**Finding the right pressure for a chosen change in volume per atom in TiO2 (I4_1/amd)**

We look for the pressure that gives TiO2 (I4_1/amd) a change in volume per atom of -3.126 %, within 0.200 %. Each run is a SevenNet-l3i5+D3(BJ) calculation in SevenNet. Runs were possible at a fixed set of settings only. These were 3, 6, 9 and 12 GPa.

At 3 GPa, the calculation gives -1.657 %. The first run sat at one end of the range of settings, and its value was too high. That leaves only settings on one side. The next run uses 6 GPa. It gives -3.207 %. This is close enough to the target of -3.126 %. The search stops after two runs. An interpolation between the runs puts the exact value of -3.126 % at about 5.84 GPa.